This search covers 13 crystals that contain tin. The aim is a maximum zone-centre phonon frequency without LO shift of 675.6 cm⁻¹, with a tolerance of 20.0 cm⁻¹, and the maximum zone-centre phonon frequency without LO shift is computed with PBEsol in GPAW for one candidate at a time. The table below lists the mean nearest-neighbour distance of each candidate, taken from earlier calculations.

```
candidate          structure  mean nearest-neighbour distance (Å)
GeSnTeSe                P4mm                               2.7709
Ge3Sn                  P-6m2                               2.4986
Si9Sn                    I-4                               2.3764
Hf2GeSnO8               Cmmm                               1.9802
CaSnO3      cubic perovskite                               2.1741
RbKSn2O3                R-3m                               2.3211
TaSn2B                  P3m1                               2.4182
Li2Sn           antifluorite                               2.8118
SiSn                P6_3/mmc                               2.4672
Hf2GeSnO8               P2/m                               1.9983
RhSn               NiAs type                               2.6673
HgSnS2                P4/mmm                               2.7879
SnPb3Te3Se            P4/mmm                               3.1001
```

Within crystals that contain tin, earlier results link a larger mean nearest-neighbour distance to a lower maximum zone-centre phonon frequency without LO shift in most cases. This relation shapes the choice of candidates.

We started with CaSnO3, which gives 741.6 cm⁻¹. Too high. We therefore moved to a larger mean nearest-neighbour distance and took RbKSn2O3, with 2.3211 Å. It yields 680.7 cm⁻¹. This is within the tolerance, so this crystal is the one sought.